Calculations with PBE in VASP 6.6.1 are used to answer one question: at which strain along [100] under uniaxial stress does Co3Ni4Cu (P4mm) reach a uniaxial stress of -2.72 GPa, within 0.50 GPa? Runs can only be made at -2, -1, +1 and +2 %.

The first run, at +2 %, gives 4.42 GPa. Here the result is too high. Since more stretching needs more tensile stress, we can tell where to look rather than guess. The next run uses +1 %, and it yields 2.32 GPa.

A straight line through the last two runs reaches the target at about -1.4 %. The nearest available setting is -1 %, which gives -2.62 GPa. This meets the target of -2.72 GPa within the tolerance. The search took three runs.